**Determination of the share of Se replaced by S at which GaIn2Se3 (single layer) attains a target band gap**

The question addressed was at which share of Se replaced by S the band gap of GaIn2Se3 (single layer) attains 3.133 eV, within 0.020 eV. It was answered by PBE0@PBE calculations performed with GPAW. Structural relaxation had been performed with PBE before the calculations reported here. The accessible settings are restricted to 0, 33.3, 50, 83.3 and 100 %, and no runs are possible at any other value.

The search was started at 100 %. The result was 3.200 eV.
A value above the target was obtained in the first run, which used a setting at one end of the range. The search is therefore continued on the one remaining side, with 83.3 %. The result is 3.126 eV.
The target of 3.133 eV is thus met within the tolerance, and the search is ended after two runs.
The setting at which exactly 3.133 eV would be obtained is estimated by interpolation at about 84.9 %.